# Searching crystals of space group P31m for a wanted density of states near the Fermi level

Out of 10 crystals of space group P31m, which one has a density of states near the Fermi level of 0.40 states/eV per atom (within 0.01 states/eV per atom)? To find out, we calculated the density of states near the Fermi level for the candidates one after the other, using PBEsol in GPAW 26.7.0. Here is the mean atomic mass of each candidate, which is known before the search starts.

```
candidate  mean atomic mass (u)
PdBi2                       175
PtBi2                       204
Pd3TeSe5                     94
AlMoC                        45
HfMoC                        95
TiMoC                        52
Pt3TeSe5                    123
NiBi2                       159
Pt6Si2Ge                    144
ZrMoC                        66
```

Previous results for crystals of space group P31m suggest that the mean atomic mass and the density of states near the Fermi level tend to move in opposite directions: a higher mean atomic mass mostly means a lower density of states near the Fermi level. We let this guide our choice. For PdBi2, our first candidate, we get a density of states near the Fermi level of 0.44 states/eV per atom. The value is above the target, so we picked PtBi2, which has a higher mean atomic mass (204 u). Its result is 0.39 states/eV per atom. This matches 0.40 states/eV per atom within the tolerance, so the search is over.